**Dependence of the volume per atom of K2TaNbO6 (Pm) on the strain along [001] under uniaxial stress**

The question here is which strain along [001] under uniaxial stress gives K2TaNbO6 (Pm) a volume per atom of 13.663 Å³, within 0.010 Å³. It is answered by a series of PET-OMat-S calculations in UPET. Calculations are available only at the settings 0, +1.5, +3 and +4.5 %.

At 0 %, the first calculation yields 13.381 Å³. It is established that stretching a crystal usually gives it more volume. Since the value so far is too low, the search moved to +1.5 %, where the calculation gave 13.435 Å³. Since the previous step was in the right direction but too short, the search goes further, to +3 %, where the result is 13.552 Å³. A straight line fitted to the previous two runs crosses the target at about +4.4 %. The next calculation uses the closest available setting, +4.5 %, and yields 13.669 Å³. This is close enough to the target of 13.663 Å³, and the search stops.